Calculations with PBEsol in CP2K were used to find, among 10 crystals of space group P4/mmm, one whose transverse speed of sound is 3.0 km/s, within 0.1 km/s. One candidate was calculated at a time.

Earlier calculations have already provided the mean nearest-neighbour distance of every candidate. These values are listed here:

| candidate | mean nearest-neighbour distance (Å) |
|---|---|
| LiBi | 3.1888 |
| NbRu | 2.7358 |
| NiIr | 2.5655 |
| BaTaPO2 | 2.3256 |
| NbCo2Ru | 2.6011 |
| TiNbAl2 | 2.8170 |
| ScAlSb2 | 2.8836 |
| BaTaNO2 | 2.2128 |
| BaTaAsO2 | 2.3565 |
| ScAlN2 | 2.1513 |

Among crystals of space group P4/mmm, earlier results indicate that the transverse speed of sound is mostly lower where the mean nearest-neighbour distance is larger. This served as a guide in the search.

For BaTaPO2, the first candidate, the transverse speed of sound came out as 3.4 km/s.

To bring the result down, BaTaAsO2 was taken next, as its mean nearest-neighbour distance of 2.3565 Å is larger. It gave 3.1 km/s.

With this value the target of 3.0 km/s is reached within the tolerance, and this crystal was taken as the answer after two runs.